### A search for electron affinity among films that contain nitrogen

The aim is to find, among 13 films that contain nitrogen, one with an electron affinity of 4.121 eV, give or take 0.070 eV. Candidates are calculated one by one with PBE+D3 in CP2K 2026.2. Before these calculations, the crystal structures were relaxed with PBEsol. Earlier calculations already give the band gap of each candidate:

```
candidate        crystal structure                    film  band gap (eV)
MgSiN2(100)                 Pna2_1                  10.6 Å          2.204
Ge2SiN4(010)                P2_1/m                   7.6 Å          1.027
Mg2SiSnN4(100)                 I-4                   9.4 Å          0.160
InAlN2(010)                 Pna2_1                  10.0 Å          1.340
Al2PN(11-20)                   R3m                  10.3 Å          0.806
AlB2PN2(100)                  Imm2                   5.3 Å          0.412
Al2GaN3(11-20)                P3m1                   9.4 Å          2.276
Ge3N4(0001)                 P6_3/m                   6.2 Å          1.191
Si6As2N4O3(010)                  –  8 Å, As at the surface          0.778
AlGaAsN(11-20)                 R3m                   7.1 Å          0.468
Al5GaN6(10-10)                P31m                   4.7 Å          1.949
Si2N2O(010)                      –   8 Å, N at the surface          3.034
GaAlN2(010)                     Cm                   6.3 Å          2.380
```

For films that contain nitrogen, earlier data suggest the band gap and the electron affinity mostly move in opposite directions: a larger band gap usually means a smaller electron affinity. This steers the search. Candidate one is MgSiN2(100), and it gives 2.653 eV. The result is below the target. Moving to a smaller band gap, we try AlGaAsN(11-20) (0.468 eV), which gives 4.503 eV. Joining the last two results with a straight line suggests a band gap near 0.826 eV. Among those left, Al2PN(11-20) is nearest with 0.806 eV. It comes out at 4.109 eV. That matches 4.121 eV closely enough, so this crystal is the one.